Which of the lead-doped crystals has the wanted substitution energy

Question: which of 9 lead-doped crystals has a substitution energy of 1.31 eV, within 0.04 eV? The substitution energy is calculated with rev-vdW-DF2 in VASP 6.6.1, one candidate at a time. From earlier calculations, the candidates have the following distances to the site's neighbours:

```
candidate   crystal structure                      defect  mean distance to neighbours (Å)
AuGe2SbTe5               P3m1  Pb-doped, cell of 36 atoms                             3.19
GeSb4Te7                P-3m1  Pb-doped, cell of 36 atoms                             3.21
GeBi2Te4                 R-3m  Pb-doped, cell of 28 atoms                             3.21
BiSI                     Pnma  Pb-doped, cell of 24 atoms                             2.86
BiSe                    P-3m1  Pb-doped, cell of 36 atoms                             3.13
GaGe2SbTe5               P3m1  Pb-doped, cell of 36 atoms                             3.18
Bi2BrClO2                P4mm  Pb-doped, cell of 24 atoms                             2.41
Sb2S3                    C2/m  Pb-doped, cell of 30 atoms                             2.77
SnBiSbTe4                 R3m  Pb-doped, cell of 28 atoms                             3.22
```

Since earlier results for lead-doped crystals mostly pair a larger distance to the site's neighbours with a lower substitution energy, the search is guided by the distance to the site's neighbours.

Pb-doped BiSI is calculated first and gives 0.67 eV. Since the value is too low, the next candidate has a smaller distance to the site's neighbours: Pb-doped Bi2BrClO2, with 2.41 Å. Result: 1.29 eV. With this result the target 1.31 eV is met, and this crystal is the answer.